To find the biaxial strain in the (110) plane at which the density of CuAs2O4 (P4_2/mbc) comes to 4.299 g/cm³, give or take 0.010 g/cm³, I did a series of rev-vdW-DF2 runs in VASP. I have -1.5, -0.75, 0, +0.75 and +1.5 % to choose from when setting up runs, and nothing in between.

I began with 0 % and got 4.399 g/cm³. The result so far is too high. Since stretching a crystal usually lowers its density, I moved to +0.75 %, which gives 4.351 g/cm³. The linear estimate from the last two points is about +1.56 %. I ran the closest available setting, +1.5 %, and got 4.303 g/cm³. That is within the tolerance, so the search ends here.